An effective electron mass of 0.31 mₑ, within 0.06 mₑ, was sought among 16 crystals of four elements by calculating one candidate at a time with PBEsol in VASP. The band gap of each candidate, as known from earlier calculations, is listed in the following table.

| candidate | structure | band gap (eV) |
|---|---|---|
| YSc2InN4 | Cmme | 0.65 |
| ZnCdB4H16 | Cmm2 | 3.62 |
| Al6Sb2As3P | P31m | 1.02 |
| AlAgSeS | I2_12_12_1 | 1.48 |
| Li2ZnSiS4 | Pmn2_1 | 2.85 |
| SrCaI2F2 | R-3m | 2.89 |
| ScNbGe2O8 | I-4m2 | 3.17 |
| ZnCd4Te3Se2 | Imm2 | 0.49 |
| ZrGe2SnO6 | R3m | 2.20 |
| ZrHfSn2O8 | C222 | 3.21 |
| SrLi2Nb2O7 | Cmcm | 1.77 |
| LuGa2BiO6 | P-3m1 | 1.65 |
| NaLi3H8N4 | C2 | 2.62 |
| Mg2ScAl3O8 | R-3m | 4.46 |
| SrSc2ZrO6 | R32 | 3.12 |
| Cs2CdTe2O6 | R-3m | 3.58 |

Among crystals of four elements, a larger band gap has been found in earlier results to go mostly with a larger effective electron mass, and the choice of candidates was guided accordingly. First, Mg2ScAl3O8 was calculated, yielding an effective electron mass of 0.44 mₑ. As the value exceeded the target, Cs2CdTe2O6, whose band gap is smaller at 3.58 eV, was calculated next and gave 2.12 mₑ. The calculation for Cs2CdTe2O6 contradicted the rule of thumb by moving away from the target. Other factors besides the band gap are therefore involved, and the search was continued. A crystal with a smaller band gap was needed after this high value, and YSc2InN4, at 0.65 eV, was calculated, giving 0.25 mₑ. The result matches the target of 0.31 mₑ, and the search among the crystals was ended.